I wanted to find the pressure at which SrZnOsO4 (I4mm) had a volume per atom of 13.12 Å³, to within 0.03 Å³, and ran PET-OMat-S calculations in UPET to find it. Runs were possible at 0, 1.5, 3 and 6 GPa and at no other settings.

My first run was at 0 GPa. It gave 13.36 Å³. Since pressure lowers the volume per atom and the current value was too high, the next run went to 3 GPa. That run gave 13.07 Å³.

The target lay between the results at 0 GPa and 3 GPa, so the next run was at 1.5 GPa, between the two. It gave 13.21 Å³. Neither 1.5 GPa nor 3 GPa gave a result within the tolerance, although these two neighbouring settings straddled 13.12 Å³. Interpolating linearly between them gave about 2.5 GPa. Of the two, 3 GPa came closest with 13.07 Å³.